We determine the biaxial strain in the plane normal to [111] at which SrTiO3 (cubic perovskite) has a pressure of -5.5 GPa. The tolerance is 0.2 GPa. Calculations use LDA as implemented in the unnamed plane-wave code. Calculations are available only at +0.5, +1, +1.5, +2 and +2.5 %.

The initial setting is +1.5 %. It yields -3.8 GPa. The result to date is too high. The next step follows from the fact that stretching a crystal lowers the pressure in it. Setting +2.5 % gives -6.2 GPa. The last two runs define a straight line. This line meets the target at about +2.21 %. We use +2 %, the nearest available setting, and obtain -5.0 GPa. Between +2 % and +2.5 %, two neighbouring settings, the result passes the target of -5.5 GPa. Both results lie outside the tolerance. With -5.0 GPa, +2 % is the closer of the two. The target would be reached at roughly +2.21 % on a straight line.

The table below gives every run in chronological order.

```
strain (%)  pressure (GPa)
1.5                   -3.8
2.5                   -6.2
2                     -5.0
```